### Si3N4 (Fd-3m): locating a target formation energy as a function of share of Si replaced by Ge

For Si3N4 (Fd-3m), the share of Si replaced by Ge yielding a formation energy of −0.498 eV/atom to within 0.050 eV/atom is sought. PBE calculations with ABINIT are used for this purpose. The search was confined to the discrete settings 0, 33.3, 50, 83.3 and 100 %.

A value of −0.955 eV/atom results from the initial calculation at 0 %. The value from the first run at an extreme setting was found to be too low, which left settings on one side only. 33.3 % was taken next and gave −0.672 eV/atom.

A linear estimate from the last two runs places the target near 54 %, so the closest available setting, 50 %, is used next and yields −0.478 eV/atom. With this value, the target of −0.498 eV/atom is reached within the tolerance after three runs, and the search was stopped.